**Finding the right biaxial strain in the (100) plane for a chosen volume per atom in AlGa2InSb4 (P-4m2)**

The goal is a volume per atom of 29.9 Å³ for AlGa2InSb4 (P-4m2), give or take 0.1 Å³. The question is what biaxial strain in the (100) plane gets there. We use PET-MAD-S 1.6 calculations in UPET to find out. Runs were possible at a fixed set of settings only. These were -1.5, -1, -0.5 and 0 %.

The search begins at 0 %, with a result of 30.5 Å³.
The current value is too high. Here the physics helps, since stretching a crystal usually gives it more volume. The next setting is therefore -0.5 %. It gives 30.3 Å³.
A linear estimate puts the target at roughly -1.50 %. We try -1.5 %, the nearest setting, and get 29.9 Å³.
This is close enough to the target of 29.9 Å³. The search stops after three runs.